Calculations with GPAW at the SCAN level were carried out candidate by candidate to find which of 13 crystals that contain silver has a Fermi velocity of 3.0 ×10⁵ m/s within 0.5 ×10⁵ m/s.

From earlier calculations, the mean nearest-neighbour distance is available for all candidates. These values are listed below.

```
candidate   structure  mean nearest-neighbour distance (Å)
AgTe2Se        I4/mmm                                 2.88
InAg3      Cu3Au type                                 2.95
Cd2AgRh       Heusler                                 2.81
AlAg        CsCl type                                 2.75
LiAg2           P-3m1                                 2.76
Ti2CuAg          P4mm                                 2.67
Cu2AgSb         F-43m                                 2.77
CdAg2Ge       Heusler                                 2.88
TiAlAgIr        F-43m                                 2.69
LiAg2Ge       Heusler                                 2.74
AgF         rock salt                                 2.46
Cd2AgAu       Heusler                                 2.88
CdAg        CsCl type                                 2.88
```

Earlier results for crystals that contain silver show that those with a larger mean nearest-neighbour distance mostly have a higher Fermi velocity. This guides the choice among the candidates.

The search starts with AgF, which yields a Fermi velocity of 1.6 ×10⁵ m/s.

Since the result falls short of the target, we moved to a larger mean nearest-neighbour distance and calculated TiAlAgIr (2.69 Å), obtaining 3.2 ×10⁵ m/s.

This matches the target of 3.0 ×10⁵ m/s within the tolerance, so this crystal is the one in question.